The aim is to find the pressure for which GeBiSbSe4 (I-4m2) has a lattice parameter c of 11.06 Å, with a tolerance of 0.03 Å. Each run is a calculation with PET-MAD-S 1.6 in UPET. Results can be looked up for the settings 0, 2, 4 and 8 GPa, but not for any intermediate setting.

A first calculation at 0 GPa yields 11.38 Å. Given that the value is too high and that pressure usually shortens the lattice parameters, the appropriate next setting is 4 GPa. It yields 11.08 Å. Since this is within the tolerance, the search is complete.